Calculations at the PBEsol level in VASP were used to locate the biaxial strain in the (0001) plane at which AlN (wurtzite) attains a density of 3.21 g/cm³, to within 0.01 g/cm³. Runs can be carried out only at 0, +1.2, +2.4 and +3.6 %, with no intermediate settings.

The first run, at 0 %, gives 3.25 g/cm³.

With the current value too high, the choice of the next setting follows from the fact that stretching a crystal usually lowers its density. Accordingly, +1.2 % is calculated next and yields 3.20 g/cm³. With this result inside the tolerance, the search stops, having taken two runs in total.